Out of 14 crystals that contain niobium, one with a minimum direct gap of 0.938 eV is wanted, within 0.070 eV. The minimum direct gap of each candidate is calculated separately, with PBE+D3(BJ) in VASP.

The following table gives the mean atomic mass of every candidate. These values are known beforehand.

| candidate | structure | mean atomic mass (u) |
|---|---|---|
| Li2NbPS6 | R3 | 33.01 |
| Nb2PbSb2O9 | I4/mmm | 55.75 |
| Nb2PbAs2O9 | I4/mmm | 49.06 |
| LiNbSe2O7 | Cmcm | 33.62 |
| Nb2BiSbCl16 | C2 | 54.19 |
| KNbSb2O6 | P4mm | 47.15 |
| LaNbBr2N2 | Pmm2 | 69.94 |
| NbSbF8 | Cmmm | 36.67 |
| KNbCl6 | F-43m | 43.09 |
| ScNbBr2N2 | Pmm2 | 54.28 |
| NbAuSe2O7 | Cmcm | 50.89 |
| NaNbSb2O6 | P4mm | 45.54 |
| Nb2O5 | Pmmn | 37.97 |
| NbBiBr8 | C2/m | 94.11 |

Earlier results for crystals that contain niobium show that those with a higher mean atomic mass mostly have a smaller minimum direct gap. This guides the choice of candidates.

1. The search begins with LiNbSe2O7. Its minimum direct gap is 2.494 eV.
2. That is too high. A candidate with a higher mean atomic mass is needed, so LaNbBr2N2 (69.94 u) comes next and gives 0.876 eV.

This crystal meets the requirement, and the search ends here.